Finding the biaxial strain in its plane that gives ScSbTe2Se (single layer) a chosen minimum direct gap

The task is to find the biaxial strain in its plane at which the minimum direct gap of ScSbTe2Se (single layer) reaches 0.937 eV, within 0.006 eV. Calculations with revPBE in FLEUR MaX-R8.1 answer it. Before these calculations, the structures had been relaxed with PBEsol. The search is limited to -2.4, -1.2, 0, +1.2 and +2.4 %. Runs cannot be made at any other setting.

At 0 %, the first calculation gives 0.983 eV. Too high so far. To find the direction, the next run is at -1.2 %. The result is 1.016 eV. The last two runs define a straight line. It meets the target near +1.7 %. The run is made at +1.2 %, the nearest setting, and gives 0.956 eV. A straight line through the last two runs reaches the target at about +2.0 %. The nearest available setting is +2.4 %. It gives 0.936 eV. That is close enough to 0.937 eV. No further runs are needed.